Tuning of the mean nearest-neighbour distance of In2SbAs (P3m1) by pressure

The pressure at which the mean nearest-neighbour distance of In2SbAs (P3m1) reaches 2.69 Å within 0.01 Å is sought. It is determined by optB88-vdW calculations with CP2K. Results can be obtained at 0, 1.5, 3 and 4.5 GPa and at no intermediate or additional settings.

At 0 GPa, a value of 2.75 Å is obtained.

It is known that pressure usually brings the atoms closer together. With the current value too high, 3 GPa was therefore chosen next, and 2.69 Å was obtained. This is within the tolerance, and the search ends.